# Finding the strain along [111] under uniaxial stress that gives ZnAg (CsCl type) a chosen volume per atom

The goal is the strain along [111] under uniaxial stress at which ZnAg (CsCl type) has a volume per atom of 15.332 Å³, to within 0.010 Å³. Each run uses PBEsol in the unnamed code. Only -1, 0, +1 and +2 % are open to calculation.

The first setting tried is 0 %. It yields 15.165 Å³.

The result is too low, and stretching a crystal usually gives it more volume. So +2 % is the next setting. It yields 15.329 Å³. This is within the tolerance. The search ends.